I looked for a crystal among 9 crystals that contain lutetium with a density of 12.83 g/cm³, within 0.20 g/cm³, calculating the density for one candidate at a time with rSCAN in GPAW 26.7.0.

The following table lists the mean atomic mass of each candidate, which was known before the search.

| candidate | mean atomic mass (u) |
|---|---|
| LuYF6 (Fm-3m) | 47.2 |
| LuAl2GaO6 (Cm) | 39.5 |
| LuAl3 (Cu3Au type) | 64.0 |
| LuHgSn (half-Heusler) | 164.8 |
| LuTl3 (Cu3Au type) | 197.0 |
| LuIn3 (Cu3Au type) | 129.9 |
| LuGa3 (Cu3Au type) | 96.0 |
| LuAuSn (half-Heusler) | 163.5 |
| LuBi (rock salt) | 192.0 |

In earlier results for crystals that contain lutetium, the ones whose mean atomic mass is higher mostly have a density that is higher. This trend, which I apply only within crystals that contain lutetium, guided the choice.

1. Starting with LuYF6, I obtain 3.93 g/cm³.
2. The value is below the target. Moving to a higher mean atomic mass, I calculated LuTl3, whose mean atomic mass is 197.0 u, and found 12.71 g/cm³.

With this result, the crystal meets the target value 12.83 g/cm³, and no further candidates were needed.